The pressure at which AlGaIn2O6 (R3) reaches a target minimum direct gap

We search for the pressure that sets the minimum direct gap of AlGaIn2O6 (R3) to 3.973 eV within 0.020 eV. Each run uses HSE06@PBE in GPAW 26.7.0. The crystal structures were relaxed beforehand with PBEsol. Calculations are available only at 0, 3, 6, 9 and 12 GPa.

The first run, at 0 GPa, gives 3.780 eV. The first run used a setting at one end of the range and gave a value that is too low. Only settings on one side remain. The next run therefore uses 3 GPa, which gives 3.888 eV.

A linear estimate from the last two runs points to about 5.4 GPa. We run the closest available setting, 6 GPa. This yields 3.985 eV. It matches 3.973 eV within the tolerance. The search ends after three runs.